The task is to find, among 12 films with (10-10) faces, one whose maximum atomic spin moment is 1.94 μB, within 0.10 μB. I calculate candidates one by one with PBEsol in GPAW. Earlier calculations give the density of states near the Fermi level for each candidate, listed below.

\begin{tabular}{lrrr}
\hline
candidate & crystal structure & film & DOS within 0.2 eV of the Fermi level (states/eV per atom) \\
\hline
CrPtBiSb(10-10) & – & 7 Å, Bi at the surface & 0.535 \\
NiPd(10-10) & R-3m & 5.4 Å & 1.671 \\
HfMnGe(10-10) & P-62m & 11.3 Å & 0.881 \\
Fe3Se2S(10-10) & – & 10 Å, S at the surface & 1.164 \\
NbFe2(10-10) & P6\_3/mmc & 8.1 Å & 1.517 \\
CoRh(10-10) & R-3m & 6.0 Å & 1.673 \\
CoPt(10-10) & R-3m & 4.6 Å & 1.262 \\
TaV3C2(10-10) & – & 10 Å, Ta at the surface & 0.742 \\
MnCrTe2(10-10) & P-3m1 & 3.5 Å & 0.719 \\
MnBi(10-10) & NiAs type & 3.7 Å & 0.482 \\
FeNi(10-10) & R-3m & 5.0 Å & 1.078 \\
CrFeSb2(10-10) & P-3m1 & 13.6 Å & 0.941 \\
\hline
\end{tabular}

I let earlier results for films with (10-10) faces guide the choice. In those, the maximum atomic spin moment is mostly smaller where the density of states near the Fermi level is higher. My first calculation is for HfMnGe(10-10) and gives 2.74 μB. The value is too high. Next is Fe3Se2S(10-10), with a higher density of states near the Fermi level of 1.164 states/eV per atom, and it gives 2.29 μB. A linear estimate places the target at a density of states near the Fermi level near 1.384 states/eV per atom. Among the remaining crystals, CoPt(10-10) with 1.262 states/eV per atom is closest. It gives 2.00 μB. This lies within the tolerance, so the search ends with this crystal after three runs.